## Films that contain selenium: selection by work function

This search looks for a crystal among 10 films that contain selenium whose work function comes to 5.03 eV, to within 0.02 eV. Each is calculated in turn with PBEsol in GPAW.

Mean nearest-neighbour distance of the candidates, from earlier calculations:

```
candidate          crystal structure                    film  mean nearest-neighbour distance (Å)
TeSe(100)                         C2                  11.1 Å                                 2.70
Pt2Te3Se(010)                     Cm                   8.0 Å                                 2.55
Pb3TeSe2(010)                   C2/c                   6.6 Å                                 3.00
FeSe(10-10)                NiAs type                   6.4 Å                                 2.42
CuSe2(100)                      Pnnm                   5.0 Å                                 2.36
Cu2GeSe4(101)                  I-42m                   9.5 Å                                 2.31
Fe3Se2S(10-10)                     –  10 Å, S at the surface                                 2.41
PdSe2(100)                      Pa-3                   6.2 Å                                 2.46
Cd2SnTeSe2(11-20)               P3m1                   6.3 Å                                 2.73
NiSeS(001)                    P2_1/c                   5.7 Å                                 2.27
```

Guide for the selection: in earlier results for films that contain selenium, mean nearest-neighbour distances and work functions mostly move in opposite directions. FeSe(10-10) is run first and gives 4.89 eV. This lies below the target. A crystal with a smaller mean nearest-neighbour distance is tried next: NiSeS(001), at 2.27 Å. The result is 5.02 eV. Target met. This crystal ends the search after two runs.